This section asks which of 15 crystals of space group P-6m2 reaches a bulk modulus of 63.40 GPa, to within 10.00 GPa. Candidates are calculated one by one with PET-OMat-S in UPET 0.3.1.

For each candidate, the mean nearest-neighbour distance is available from earlier calculations. The table that follows gives these values.

| candidate | mean nearest-neighbour distance (Å) |
|---|---|
| Ti4ZnGeC2 | 2.29 |
| InCu2Sn | 2.62 |
| Zr3Hf2Ga | 3.06 |
| Cr2WN3 | 2.08 |
| Ti4Ta2CrAlC4 | 2.25 |
| Sr2AgAuP2 | 2.79 |
| ZrVN2 | 2.14 |
| Ta2NbN3 | 2.23 |
| TaNb2VN4 | 2.19 |
| Mg2SbBr | 2.87 |
| Co5Ni2SiGe3 | 2.33 |
| Mn2CoRuGe2 | 2.47 |
| Y2Mn2N3Cl3 | 2.26 |
| Hf2W2CN3 | 2.24 |
| Ta2Nb2CrN5 | 2.20 |

The choice of candidates rests on earlier results for crystals of space group P-6m2. In these, the bulk modulus is mostly lower where the mean nearest-neighbour distance is larger. The first candidate, Ti4ZnGeC2, gives 131.67 GPa. The result is above the target. The next candidate, Mn2CoRuGe2, has a larger mean nearest-neighbour distance of 2.47 Å and gives 142.04 GPa. With Mn2CoRuGe2, the search moved away from the target despite the rule of thumb. The mean nearest-neighbour distance is only part of the picture. Since the result lies above the target, a crystal with a larger mean nearest-neighbour distance is taken next: InCu2Sn, at 2.62 Å, which gives 72.22 GPa. The target was 63.40 GPa, and this result lies within the tolerance. This crystal is therefore the one that was sought.